**Which strain along [001] under uniaxial stress brings SnH5CI3N2 (Amm2) to the wanted minimum direct gap**

The question was at which strain along [001] under uniaxial stress the minimum direct gap of SnH5CI3N2 (Amm2) reaches 0.709 eV, within 0.010 eV. I answered it with revPBE+D3(BJ) calculations in CP2K. Relaxation of the structures was done earlier, with r2SCAN. The setup allows runs at -2.4, -1.2, 0, +1.2 and +2.4 %, but not at any other setting.

The run at 0 % came first, with 0.769 eV.

Since the value was too high and a single run gives no direction, I tried +2.4 % next and got 0.889 eV.

Drawing a straight line through the last two results puts the target near −1.2 %, so I went to the closest setting, −1.2 %, and got 0.707 eV.

That was close enough, so the search ended after three runs.